For Cu (fcc), the pressure is sought at which the mean nearest-neighbour distance comes to 2.5415 Å, within 0.0020 Å. Each run is a calculation with MEAM in LAMMPS 22 Jul 2025. The set of settings at which calculations were possible is limited to 0, 1.5, 3 and 6 GPa.

The search begins at 0 GPa, where the value obtained is 2.5550 Å. The search has so far produced a value that is too high. As pressure usually brings the atoms closer together, the next run is made at 3 GPa, which returns 2.5379 Å. The target falls between the values found at 0 GPa and 3 GPa. An intermediate setting, 1.5 GPa, is chosen next and gives 2.5462 Å. No setting satisfies the requirement. The target, 2.5415 Å, falls between the results obtained with the neighbouring settings 1.5 GPa and 3 GPa, and neither is within the tolerance. Setting 3 GPa comes nearest, with 2.5379 Å. Interpolating linearly between the two gives approximately 2.3 GPa.